## Screening films with (100) faces for a target value of work function

This section follows a search among 12 films with (100) faces for a work function of 4.926 eV, within 0.040 eV, in which the candidates are calculated one at a time with PBEsol in VASP. The table below gives the mean nearest-neighbour distance of every candidate, taken from earlier calculations.

| candidate | crystal structure | film | mean nearest-neighbour distance (Å) |
|---|---|---|---|
| ThAu2Si2(100) | I4/mmm | 4.3 Å | 2.5937 |
| CoAgIr(100) | Imm2 | 6.7 Å | 2.4952 |
| WP(100) | I4_1md | 8.0 Å | 2.3891 |
| CoNiSi2(100) | Pmn2_1 | 4.7 Å | 2.2234 |
| FeCo2Ni3(100) | C2/m | 4.0 Å | 2.3755 |
| Pt2SiGe(100) | Pmn2_1 | 5.5 Å | 2.4062 |
| HfTiNi2Si4(100) | – | 8 Å, Hf at the surface | 2.3908 |
| InAu3(100) | Pmmn | 4.7 Å | 2.9046 |
| MgGeSeO2(100) | – | 11 Å, Se at the surface | 1.9764 |
| Sc2InFeNi(100) | – | 7 Å, Fe at the surface | 2.5377 |
| InAgBi(100) | Imm2 | 6.4 Å | 2.8787 |
| Zr4CuAg(100) | C2/m | 5.7 Å | 2.7902 |

Earlier results for films with (100) faces show that those with a larger mean nearest-neighbour distance mostly have a smaller work function. This guides the choice among the candidates.

For the first candidate, InAu3(100), the work function is found to be 4.748 eV. Since the result falls short of the target, we turn to a smaller mean nearest-neighbour distance and take InAgBi(100), with 2.8787 Å, which gives 3.912 eV. That InAgBi(100) moves the result away from the target runs against the rule of thumb and indicates that more than the mean nearest-neighbour distance is involved. The search continues from here. As the last result is too low, we move to WP(100), whose mean nearest-neighbour distance is smaller at 2.3891 Å, and obtain 4.931 eV. With this value inside the tolerance, the crystal in question has been found.